# A target volume per atom among crystals that contain sulfur

Which of 12 crystals that contain sulfur has a volume per atom of 22.7 Å³, within 0.3 Å³? To answer this, PET-OMAD-S calculations are run in UPET on one candidate after another. For all candidates the mean atomic mass is available in advance, as shown below.

```
candidate     structure  mean atomic mass (u)
CuS            wurtzite                  47.8
Cd4TeSeS2          Pmmm                  90.0
Ga2Tl2SeS3         Pma2                  90.4
Hg4SeS3              Pm                 122.2
Sb4AsPS4             Cm                  72.1
MgPb2S3          Pmn2_1                  89.1
Zn2Cd2Te2SeS       P3m1                  90.2
BiTeS              C2/m                 122.9
Sn3Se2S            Immm                  91.0
Pb5Se3S2           C2/m                 133.7
Zn4Se3S           P-43m                  66.3
SrC2S2N2           C2/c                  29.1
```

The choice was guided by a trend seen in earlier results for crystals that contain sulfur, namely that a higher mean atomic mass mostly comes with a larger volume per atom.

The first calculation is made for Ga2Tl2SeS3 and gives 23.6 Å³.

The value exceeds the target, and the search therefore moves to a lower mean atomic mass. For MgPb2S3, with a mean atomic mass of 89.1 u, the result is 24.0 Å³.

The result for MgPb2S3 moved away from the target, contrary to the rule of thumb, which shows that the mean atomic mass is not the only factor. The search nevertheless continues. Since the result lies above the target, the next candidate should have a lower mean atomic mass. This is Sb4AsPS4, with 72.1 u, and its calculation gives 22.9 Å³.

The result agrees with the target of 22.7 Å³ within the tolerance, and the search among the crystals ends here.